This search looks for a Young's modulus of 75 GPa, within 10 GPa, among 10 crystals that contain niobium. Each candidate is calculated in turn, using PET-OMat-S in UPET.

Earlier calculations provide the formation energy for all candidates, as listed here.

| candidate | formation energy (eV/atom) |
|---|---|
| HfTa4NbC6 (Cmmm) | -0.692 |
| Nb5WSi4 (P4/mmm) | -0.219 |
| ZrNbCu2 (Pmma) | 0.020 |
| TaNb5As3P3 (Cm) | -0.806 |
| HfNbWC3 (P3m1) | -0.479 |
| Nb2C (CdI2 type) | -0.504 |
| TiTaNb5N7 (I4mm) | -1.089 |
| NbW2Mo (Pmmm) | -0.062 |
| TaNbV (Imma) | 0.030 |
| HfNbMo2C2 (P3m1) | -0.392 |

Among crystals that contain niobium, a higher formation energy mostly goes with a lower Young's modulus. Earlier results show this, and the search uses it.

Candidate 1 is HfNbMo2C2, with a result of 235 GPa.

The result is above the target. Next is ZrNbCu2, whose formation energy is higher, at 0.020 eV/atom. It gives 73 GPa.

This is the one that was looked for. The search stops after two runs.